Which of the crystals that contain iron has the volume per atom we want

Our task is to find, among 12 crystals that contain iron, a crystal with a volume per atom of 9.73 Å³, within 0.40 Å³. Each candidate gets its own PBE calculation in VASP. We start with what we have, the mean atomic mass of every candidate:

```
candidate,mean atomic mass (u)
ErFeGe (Pmc2_1),98.6
FeNiO2 (P3m1),36.6
FeNi2AsO6 (R3),34.4
Y4Fe13B4 (Cmmm),53.6
Ba2Mn3Ga2Fe12 (R-3m),65.7
FeSbO4 (I-4m2),40.3
TmFe10Re2 (Immm),84.6
FeCu2SnS4 (I-42m),53.7
La6Fe6As12P5 (Fmm2),76.6
Nb4Mn5Fe3 (Amm2),67.8
Al2FeCo (Pmc2_1),42.2
TbMn2Al9Fe (C2/m),43.7
```

Among crystals that contain iron, a higher mean atomic mass mostly goes with a larger volume per atom, judging by earlier results. That guides our choice here. The first candidate is Ba2Mn3Ga2Fe12, which gives 14.45 Å³. That is too high, so we pick a crystal with a lower mean atomic mass: FeSbO4, at 40.3 u, which gives 12.79 Å³. Since we're above the target, we try FeNi2AsO6, with its lower mean atomic mass of 34.4 u. It gives 9.75 Å³. So this is the crystal we are looking for, and we stop after three runs.